**Looking through crystals that contain tin for a suitable density**

The question here is which of 14 crystals that contain tin has a density of 4.91 g/cm³, within 0.20 g/cm³. The density is calculated one candidate at a time with PET-MAD-S 1.6 in UPET 0.3.1. Each candidate's mean atomic mass is known in advance and appears in the table below.

| candidate | mean atomic mass (u) |
|---|---|
| GeSn (F222) | 95.7 |
| MgGeSn2N4 (I-4) | 48.8 |
| Ni3Cu3Sn2 (Pm) | 75.5 |
| InSn3 (Fm-3m) | 117.7 |
| Cd2Ag4GeSnS8 (Pm) | 69.0 |
| Hf2Ni2Sn (P4/mbm) | 118.6 |
| Sn3P4 (P6_3/m) | 68.6 |
| HfSn3Se8 (Pm-3m) | 97.2 |
| GaSnSbS4 (I-4m2) | 62.6 |
| Si2Sn (Imma) | 58.3 |
| Na6CdSn2 (C2/m) | 54.2 |
| SnO2 (P3_121) | 50.2 |
| Sn2Pb3Te3Se2 (I4mm) | 140.0 |
| Ge2Sn5C (Pm) | 93.9 |

Earlier results for crystals that contain tin show that those with a higher mean atomic mass mostly also have a higher density. This was used to guide the choice of candidates.

For the first candidate, Si2Sn, the calculated density is 3.94 g/cm³.

Since the result is below the target, a crystal with a higher mean atomic mass is chosen next. This is Cd2Ag4GeSnS8, whose mean atomic mass is 69.0 u, and it gives 4.82 g/cm³.

This result is close enough to the target of 4.91 g/cm³, so the search ends with this crystal after two runs.